## Finding the biaxial strain in the (100) plane that gives AlGaIn2O6 (Cm) a chosen minimum direct gap

For AlGaIn2O6 (Cm), the question is which biaxial strain in the (100) plane brings the minimum direct gap to 1.46 eV within 0.02 eV. Calculations with WC in SIESTA were used to find out. The crystal structures had already been relaxed with PBEsol before these calculations were done. Only a fixed set of settings was available for the calculations, namely 0, +1.5, +3 and +4.5 %, so the answer has to be one of these.

Starting at +3 % gives a value of 1.66 eV. As the value is too high and the right direction is not yet known, the next run was at 0 %. It gives 1.83 eV. The value moved away from the target, so +4.5 %, on the opposite side, was tried next and gives 1.45 eV. This meets the target: at +4.5 % the value is 1.45 eV, after three runs in total. An interpolation between the runs suggests that exactly 1.46 eV corresponds to about +4.43 %.

The following table brings together all of the runs, listed in the order they were completed.

| strain (%) | minimum direct gap (eV) |
|---|---|
| 3 | 1.66 |
| 0 | 1.83 |
| 4.5 | 1.45 |